For MnCo2WP2 (Pmn2_1), we seek the biaxial strain in the (100) plane at which the mean nearest-neighbour distance comes to 2.296 Å within 0.003 Å, using MACE-MPA-0 calculations in MACE. Calculations are available only at 0, +1, +2 and +3 %, so the answer must be chosen from these settings.

At +1 %, the starting point, the result is 2.272 Å. It is known that stretching a crystal usually moves its atoms apart. The present value is too low, so the search moves to +2 % and obtains 2.287 Å. A straight line through the last two runs reaches the target near +2.6 %. The nearest available setting, +3 %, gives 2.303 Å. The target of 2.296 Å falls between the results for the neighbouring settings +2 % and +3 %, yet both miss it by more than the tolerance. The nearest result is 2.303 Å for +3 %. Linear interpolation places the target at about +2.6 %.